The task is to set the thickness of a hydrogen-capped film with (111) faces so that the minimum direct gap of C (diamond) is 3.00 eV, give or take 0.01 eV. We use LDA (VWN) calculations in FLEUR. The crystal structures were relaxed with r2SCAN before these calculations. The runs are limited to 4.1, 6.2, 8.2 and 10.3 Å.

At 8.2 Å, the first run gives 2.94 eV.
This is below the target. We cannot yet tell which way to move. A second run at 4.1 Å gives 3.11 eV.
The target falls between the runs at 4.1 Å and 8.2 Å. The next run is at 6.2 Å, in between. It gives 3.00 eV.
So the target of 3.00 eV is met within the tolerance. It took three runs.